Among 11 crystals of space group P1, one with a band gap of 6.29 eV, within 0.10 eV, is sought. Calculations with HSE06@PBE in GPAW are run one candidate at a time. The structures used here were relaxed with r2SCAN before these calculations were made.

The mean atomic mass is known for all candidates. It is listed below.

| candidate | mean atomic mass (u) |
|---|---|
| Rb2Au2ICl5 | 87 |
| Ga4In2SbAs3P2 | 76 |
| Rb4B4Se9S3 | 60 |
| Mg4Se3S5 | 41 |
| SiGeSn2O8 | 39 |
| TaNbO5 | 51 |
| Re2MoSe4 | 112 |
| Mg3ZnCd2O6 | 38 |
| TaNb5O15 | 42 |
| Zr3Si6Ge3N16 | 32 |
| Li4Al3GaO8 | 19 |

Earlier results for crystals of space group P1 show a trend. Those with a higher mean atomic mass mostly have a smaller band gap. We use this to guide the choice.

We start with Re2MoSe4, which gives 1.67 eV. This is too low, so the next candidate has a lower mean atomic mass: Mg4Se3S5, with 41 u. It gives 1.30 eV. Mg4Se3S5 does not follow the rule of thumb. Its result lies further from the target, which shows that the mean atomic mass is not all that counts. The search continues. Since the value is too low, we move to a lower mean atomic mass. The candidate is Zr3Si6Ge3N16 (32 u), which gives 4.20 eV. Joining the last two results by a straight line points to a mean atomic mass near 26 u. Li4Al3GaO8 is nearest among those left, with 19 u, and gives 6.36 eV. The value fits the target within the tolerance. The search ends after four runs.